Search among crystals of space group Pmm2 that contain tellurium for a target minimum optical phonon frequency

It is to be determined which of 10 crystals of space group Pmm2 that contain tellurium reaches a minimum optical phonon frequency of 17 cm⁻¹, with a tolerance of 1 cm⁻¹. The calculations are run one candidate at a time in SevenNet 0.13.0, with SevenNet-0.

The bulk modulus of each candidate, known from earlier calculations, is listed in the table below.

\begin{tabular}{lr}
\hline
candidate & bulk modulus (GPa) \\
\hline
PdPtTeSe & 86 \\
Mg2Hg2Te3Se & 37 \\
Cd2Hg2Te3Se & 36 \\
Zn2Hg2Te3Se & 41 \\
MgZnHg2Te4 & 37 \\
ZnCdHg2Te4 & 36 \\
ZnBeHg2Te4 & 40 \\
K2Al2TeSO2 & 38 \\
ZnHg2PbTe4 & 32 \\
K2In2TeSO2 & 31 \\
\hline
\end{tabular}

For crystals of space group Pmm2 that contain tellurium, earlier results indicate that the minimum optical phonon frequency is mostly higher when the bulk modulus is higher. This trend was applied when selecting candidates.

Mg2Hg2Te3Se is calculated first, and its minimum optical phonon frequency comes out as 25 cm⁻¹. Too high a value is found, so the search moves to a lower bulk modulus. For K2In2TeSO2, with 31 GPa, 12 cm⁻¹ is obtained. Following a straight line through the last two results, a bulk modulus of about 33 GPa should fit. ZnHg2PbTe4, with 32 GPa, is the nearest remaining and gives 17 cm⁻¹. This crystal matches the target of 17 cm⁻¹ within the tolerance and is taken as the result of the search.